# Finding the biaxial strain in its plane that gives ScInTe2S (single layer) a chosen film height

For ScInTe2S (single layer), the task is to locate the biaxial strain in its plane that gives a film height of 6.453 Å, with a tolerance of 0.010 Å. The runs are done with PBEsol in VASP 6.6.1. We cannot choose the setting freely, because runs are possible only at -2, -1, 0, +1 and +2 %.

The search begins at 0 %, where the value is 6.513 Å. This value lies above the target. One run alone does not tell us in which direction to go, so we try +2 % next and obtain 6.385 Å. The linear estimate from the last two runs is about +0.9 %. The nearest available setting is +1 %, and there the value is 6.449 Å. Since this lies within the tolerance, no further runs are needed. In total the search took three runs.